At which pressure does the lattice parameter a of MnCdPb2O4 (P4/mmm) reach 3.752 Å, to within 0.005 Å? Calculations with PBE in VASP are used to find out. Only the settings 0, 4, 8 and 12 GPa are available for calculation.

The first run, at 8 GPa, gives 3.715 Å. So far the result is too low. Given that pressure usually shortens the lattice parameters, the setting on the side indicated is 4 GPa, and it yields 3.752 Å. This is within the tolerance of the target, and the search is complete.